With PET-OMat-S in UPET 0.3.1, 13 crystals that contain oxygen are calculated one at a time until a density within 0.100 g/cm³ of 5.551 g/cm³ is found.

The candidates with their known mean atomic mass are as follows.

| candidate | structure | mean atomic mass (u) |
|---|---|---|
| AlInCdO4 | Imma | 45 |
| Zr2HfNbO8 | Pmm2 | 48 |
| HfVO4 | I4_1md | 49 |
| TiO2 | rutile | 27 |
| ZnSO4 | F-43m | 27 |
| Ba2YNbO6 | P4/mmm | 55 |
| Pr2TiCdO6 | Fm-3m | 54 |
| ZrHf2TiO8 | R3m | 52 |
| ZrGeO4 | Cmmm | 38 |
| Al2GaInO6 | R3 | 33 |
| LaEuTi2O6 | P4/mmm | 48 |
| SiSn3O8 | R-3 | 43 |
| Ba2ScTaO6 | Fm-3m | 60 |

The choice is guided by earlier results for crystals that contain oxygen: in most of them, a higher mean atomic mass is accompanied by a higher density.

1. The first candidate is HfVO4, and its density comes out at 7.046 g/cm³.
2. Since the value lies above the target, ZrGeO4 is chosen for its lower mean atomic mass of 38 u. Its result is 5.501 g/cm³.

The crystal sought has thus been found, and the search is complete.